This section describes a search for the biaxial strain in its plane that brings the minimum direct gap of MoTe2 (single layer) to 1.803 eV, within 0.010 eV. All runs use HSE06 in VASP. The atomic positions and cell parameters were fixed at the result of a preceding relaxation with PBEsol. Calculations are available only at the following settings: -1, -0.5, 0, +0.5 and +1 %.

Starting at 0 %, the value obtained is 1.745 eV. Being below the target, this result calls for a second run to show the direction of change. At +0.5 %, the value is 1.692 eV. A linear estimate based on the last two results places the target near -0.55 %. The run is made at the closest available setting, -0.5 %, and yields 1.799 eV. This value agrees with the target of 1.803 eV within the tolerance, so no further run is required.